# Screening crystals of three elements for a given entropy at 298 K

This section searches 11 crystals of three elements for an entropy at 298 K of 16 J/(K·mol of atoms) within 1 J/(K·mol of atoms), calculating one candidate after another with PBEsol in Quantum ESPRESSO. Known mean nearest-neighbour distance of the candidates (earlier calculations):

```
candidate          mean nearest-neighbour distance (Å)
LiNbO3 (P6_3)                                   1.9261
BaIF (P4/nmm)                                   2.9686
LiIn2Pt (Heusler)                               2.8165
Na3LiTe2 (Pn-3m)                                3.0729
Al2NiOs (P4/mmm)                                2.5430
NaTlO2 (R-3m)                                   2.3438
ZnGeN2 (R3m)                                    1.8723
NaLi3S2 (Pn-3m)                                 2.5734
Ga2PN (P-4m2)                                   2.0987
MgHgTe2 (P-4m2)                                 2.7961
MgCdTe2 (R3m)                                   2.7950
```

The choice is guided by earlier results for crystals of three elements, in which a larger mean nearest-neighbour distance was mostly accompanied by a higher entropy at 298 K.

Run 1: NaLi3S2, 25 J/(K·mol of atoms).

Too high. Next: NaTlO2, with a smaller mean nearest-neighbour distance (2.3438 Å). Result: 27 J/(K·mol of atoms).

The result for NaTlO2 moved away from the target, contrary to the rule of thumb, so the mean nearest-neighbour distance does not determine the outcome alone. The search continues. Since the value lies above the target, LiNbO3 is chosen for its smaller mean nearest-neighbour distance of 1.9261 Å. It yields 16 J/(K·mol of atoms).

The tolerance is met, and this crystal is the one looked for. The search took three runs.